Setting the volume per atom of Li2SiPb (P6_3/mmc) by variation of pressure

The aim is to find the pressure that brings the volume per atom of Li2SiPb (P6_3/mmc) to 21.6 Å³, within a tolerance of 0.1 Å³. The calculations are carried out with PW91 in SIESTA. It should be recorded that runs were possible at 0, 0.5, 1 and 2 GPa and at no other settings.

Starting at 0 GPa, the calculation yielded 22.9 Å³. Since the value so far is too high and pressure lowers the volume per atom, the search continued with 0.5 GPa. This run gave 22.5 Å³. A straight line through the last two runs reaches the target at about 1.63 GPa. The nearest available setting, 2 GPa, gave 21.6 Å³. The target is reached at 2 GPa, with 21.6 Å³, after three runs.

For reference, all runs are collected in the following table in chronological order.

```
pressure (GPa)  volume per atom (Å³)
0                               22.9
0.5                             22.5
2                               21.6
```